# Search over biaxial strain in the (0001) plane for a target band gap of ZnS (wurtzite)

We search for the biaxial strain in the (0001) plane that brings the band gap of ZnS (wurtzite) to 2.76 eV ± 0.01 eV, using r2SCAN in VASP 6.6.1. Only -1, 0, +1 and +2 % can be used as settings for the runs.

The search begins at 0 %, with a result of 2.79 eV.

The value is too high, but a single point gives no direction. At +1 % the result is 2.77 eV.

The tolerance is met, and the search concludes.